## Tuning the lattice parameter c of Zr2Nb3N5 (R-3m) by pressure

The task is to find the pressure at which Zr2Nb3N5 (R-3m) has a lattice parameter c of 38.4392 Å, within 0.0090 Å. The runs use r2SCAN in the unnamed plane-wave code. The set of possible settings is fixed. It consists of 0, 1.5, 3 and 4.5 GPa.

At 0 GPa, the first run gives 38.5681 Å. Because pressure usually shortens the lattice parameters and the current value is too high, the next setting to try is 1.5 GPa. This yields 38.5018 Å. Draw a straight line through the last two results. It meets the target at roughly 2.9 GPa. Next run: 3 GPa, giving 38.4419 Å. The result is close enough to the target 38.4392 Å. No further run is needed.